Question: at which biaxial strain in the (111) plane does the band gap of CaF2 (fluorite) reach 7.82 eV, within 0.01 eV? Answered with PBE calculations in FLEUR. Before the calculations, each structure was relaxed using LDA. The available settings are -1, -0.5, 0, +0.5 and +1 %, and no runs can be made at other values.

The first run, at 0 %, gives 7.75 eV. This is too low, but one point gives no direction. Trying -0.5 %, which gives 7.79 eV. A straight line through the last two runs reaches the target at about -0.88 %. Nearest available setting: -1 %, giving 7.82 eV. That lies close enough to the target of 7.82 eV, and the search stops here after three runs.